Which of 16 crystals that contain cadmium has a density of 7.4 g/cm³, to within 0.1 g/cm³? To answer this, the density is calculated for one candidate at a time, with Stillinger-Weber in LAMMPS.

For each candidate we already know the mean atomic mass, as listed below.

| candidate | structure | mean atomic mass (u) |
|---|---|---|
| Zn3Cd3SeS5 | Cm | 64.4 |
| CdHg2Te2Se | P3m1 | 141.3 |
| ZnCd3Te4 | Cm | 114.1 |
| Zn3CdSeS3 | P3m1 | 60.5 |
| ZnCd2HgS4 | Pm | 77.4 |
| ZnCd2HgSe2S2 | Pm | 89.1 |
| Zn3CdS4 | Cm | 54.6 |
| Cd3HgSe4 | Cm | 106.7 |
| Cd8Se5S3 | R3m | 86.9 |
| CdSe | wurtzite | 95.7 |
| CdHgTeSe | Pmm2 | 129.9 |
| Cd12TeSeS10 | P1 | 78.2 |
| ZnCd4Te3Se2 | Imm2 | 105.6 |
| Cd6TeSe4S | P3m1 | 95.8 |
| ZnCd2HgS4 | P3m1 | 77.4 |
| ZnCdHg4Te6 | Cm | 145.5 |

Earlier results for crystals that contain cadmium show that those with a higher mean atomic mass mostly have a higher density. This guides the choice of the next candidate.

For the first candidate, ZnCd2HgS4 (Pm), the density comes out at 5.4 g/cm³.

The result is below the target. We therefore move to a higher mean atomic mass and take CdHg2Te2Se (141.3 u), which gives 7.4 g/cm³.

This is the crystal that was sought, so the search stops after two runs.